This record asks which of 12 crystals of the CdI2 type has a minimum optical phonon frequency of 154.4 cm⁻¹, to within 20.0 cm⁻¹. The minimum optical phonon frequency is calculated for one candidate at a time with r2SCAN+D3(BJ) in VASP.

Previous calculations supply the mean nearest-neighbour distance of each candidate, shown in the table that follows.

| candidate | mean nearest-neighbour distance (Å) |
|---|---|
| SnTe2 | 3.020 |
| SiSe2 | 2.460 |
| PtSe2 | 2.514 |
| ZrS2 | 2.562 |
| NiSe2 | 2.381 |
| PtO2 | 2.034 |
| NiO2 | 1.861 |
| SiS2 | 2.299 |
| PtS2 | 2.387 |
| MgI2 | 2.917 |
| SiO2 | 1.787 |
| SiTe2 | 2.711 |

The choice was guided by earlier results for crystals of the CdI2 type: where the mean nearest-neighbour distance is larger, the minimum optical phonon frequency is mostly lower. A first calculation for SnTe2 returns 104.9 cm⁻¹. To bring the value up, a candidate with a smaller mean nearest-neighbour distance is needed. MgI2, whose mean nearest-neighbour distance is 2.917 Å, gives 66.8 cm⁻¹. Contrary to the rule of thumb, MgI2 ended up further from the target. Evidently mean nearest-neighbour distance is not all that counts. The search goes on. To bring the value up, a candidate with a smaller mean nearest-neighbour distance is needed. SiTe2, whose mean nearest-neighbour distance is 2.711 Å, gives 83.2 cm⁻¹. Taking the last two results as points on a straight line places the target at a mean nearest-neighbour distance near 1.817 Å. With 1.787 Å, SiO2 is the nearest remaining candidate. It gives 570.4 cm⁻¹. Draw a straight line through the last two results. It reaches the target near a mean nearest-neighbour distance of 2.576 Å. The closest remaining candidate is ZrS2 (2.562 Å), and it gives 164.2 cm⁻¹. As this is close enough to the target of 154.4 cm⁻¹, no further crystals were examined.